At what biaxial strain in the (100) plane does ScTaGe2Pb2 (C2) reach a volume per atom of 21.9 Å³, within 0.1 Å³? I addressed this with a series of PBE calculations in GPAW 26.7.0. Calculations can be carried out only at the following settings: 0, +1.5, +3 and +4.5 %.

I started the search at 0 %, which gave 21.0 Å³.

It is known that stretching a crystal usually gives it more volume. As my value so far was too low, I moved to +3 %, where the calculation gave 21.9 Å³.

The result agrees with the target within the tolerance, and the search was complete after two runs.